Which of 11 crystals that contain cadmium has a band gap of 0.8 eV, to within 0.1 eV? The band gap is obtained candidate by candidate from PBE+D3(BJ) calculations in GPAW 26.7.0. A relaxation with r2SCAN preceded these calculations and supplied the crystal structures. The following table gives the known mean atomic mass of every candidate.

```
candidate,structure,mean atomic mass (u)
Cd2TeSe,P-3m1,108
Mg3CdSe4,Cm,63
Mg3CdSe2S2,Cm,51
MgCdSn2S4,Cmmm,63
Cd2SeS,Cm,84
Cd5HgS6,Cm,80
CdO,rock salt,64
MgCd2Te3,I-4m2,105
Mg3CdS4,Cm,39
Mg3Zn3Cd2Se8,Cmm2,70
Zn3CdHg2Se6,Cm,99
```

In earlier work on crystals that contain cadmium, crystals with a higher mean atomic mass were mostly found to have a smaller band gap. The search uses this tendency to select candidates.

Calculated first, Mg3CdSe4 has a band gap of 2.0 eV. As the result exceeds the target, the next candidate has a higher mean atomic mass. This is Cd2SeS, at 84 u, which gives 0.8 eV. With its result inside the tolerance, this crystal is the one sought, and no further candidates are examined.